Our target is a volume per atom of 17.5 Å³ for BaTiSO2 (Pmm2), with a tolerance of 0.1 Å³. The setting we vary is the biaxial strain in the (010) plane, and each run uses PBE in VASP. Calculations are available only at the following settings: -2.4, -1.6, -0.8 and 0 %.

The search begins with a run at -0.8 %, which gives 18.0 Å³.

The next run uses -2.4 %. It was chosen because the value so far is too high and because stretching a crystal usually gives it more volume. The result is 17.5 Å³. This meets the target within the tolerance, and the search is complete after two runs.